Question: at which strain along [0001] under uniaxial stress does the volume per atom of TaGe2 (P6_222) reach 16.145 Å³, within 0.020 Å³? Calculations with PBEsol in GPAW 26.7.0 answer it. We can run at -1.5, 0, +1.5 and +3 % only.

The search starts at 0 %, which gives 15.846 Å³. The value so far is too low. Since stretching a crystal usually gives it more volume, the next run uses +3 %, which gives 16.144 Å³. With this result inside the tolerance, the search is complete.